We look for a crystal with a minimum direct gap of 4.62 eV, allowing 0.10 eV, among 10 crystals of space group P-31m. One candidate at a time is calculated with r2SCAN in VASP.

Before the search begins, the mean atomic mass is already available for every candidate, as shown below.

| candidate | mean atomic mass (u) |
|---|---|
| SrSb2O6 | 47.46 |
| Li3AlGa2O6 | 23.60 |
| LiScPb2O6 | 56.23 |
| BaSb2O6 | 52.98 |
| SrAs2O6 | 37.05 |
| GeSb2O6 | 45.79 |
| SrBi2S6 | 77.55 |
| PbAs2O6 | 50.34 |
| Li2HfF6 | 34.04 |
| CaSb2O6 | 42.18 |

To choose among the candidates, we use what earlier results for crystals of space group P-31m show: a higher mean atomic mass mostly comes with a smaller minimum direct gap.

The search starts with SrBi2S6, which gives 0.38 eV. The result falls short, and the next choice is PbAs2O6, whose mean atomic mass of 50.34 u is lower. It yields 3.32 eV. The last two points, on a straight line, reach the target at a mean atomic mass near 38.31 u. The nearest candidate still untried is SrAs2O6 (37.05 u), which gives 4.61 eV. With this result the search is complete, and this is the crystal that was looked for.